The question here is at which pressure the change in volume per atom of CaMg3H8 (Immm) reaches -3.234 %, within 0.400 %. Calculations with PBEsol in VASP are used to answer it. Calculations are available only at the following settings: 1.5, 3, 4.5 and 6 GPa.

The search opens with a run at 3 GPa, which gives -5.821 %. The value is too low, and the direction to move is not yet known, so a second run follows at 6 GPa. It yields -10.426 %.

A linear estimate from the last two points puts the target near 1.3 GPa, so we run at 1.5 GPa, the closest setting, and obtain -3.099 %. This is within the tolerance, so the search ends here after three runs.